For ScInN2 (P3m1), the question was which share of In replaced by Ga would bring the bulk modulus to 159 GPa, within 2 GPa. Runs with r2SCAN+D3(BJ) in the unnamed plane-wave code were made to settle it. The available settings were 0, 33.3, 66.7 and 100 %, and no calculations were made between or beyond them.

Starting at 100 %, we found 165 GPa. With the first run at the end of the available range and its result too high, every remaining candidate lay on one side. We took 66.7 % next and obtained 156 GPa. No setting met the target. The results for 66.7 % and 100 %, two neighbouring settings, bracketed 159 GPa, but both lay outside the tolerance. The nearest was 66.7 % at 156 GPa, and linear interpolation between them put the target at roughly 78 %.